# Which of the crystals of space group P-6m2 that contain palladium reaches the wanted density?

This page follows a search among 10 crystals of space group P-6m2 that contain palladium for a density of 8.8 g/cm³, within 0.2 g/cm³. Each candidate gets its own r2SCAN calculation in the unnamed plane-wave code.

The following table gives the mean atomic mass, known in advance, for each candidate.

```
candidate   mean atomic mass (u)
Pd2Pt2SiGe                   117
Cu2PdSn                       88
AuPd2Sn                      132
In2Ni3Pd                      85
Au2PdSn                      155
Pd2Ru2SiGe                    86
Cu3Pd3Sn2                     93
Pd3Pt                        129
Pd4SiGe                       88
InCuPd2                       98
```

The choice of candidates follows earlier results for crystals of space group P-6m2 that contain palladium, in which those with a higher mean atomic mass mostly show a higher density. We start with Pd3Pt, which gives 14.2 g/cm³. Since the value is too high, we try In2Ni3Pd, which has a lower mean atomic mass (85 u). It gives 8.8 g/cm³. This crystal matches the target of 8.8 g/cm³, and the search ends.